To find the biaxial strain in the (010) plane at which MgSiO3 (C2/c) attains a minimum direct gap of 4.79 eV, within 0.01 eV, we performed a series of PBE calculations with GPAW 26.7.0. Since runs are possible only at -1, -0.5, 0, +0.5 and +1 %, the answer is restricted to these values.

At 0 %, the initial run gives 4.75 eV. With the value below the target and only one run available, we probed the dependence with a calculation at +1 %, which gives 4.71 eV.

From a linear estimate through the previous two runs, the target should lie at about -1.00 %. The closest setting that can be used is -1 %, and it gives 4.79 eV. The result is thus within the tolerance, and the search concluded after three runs in total.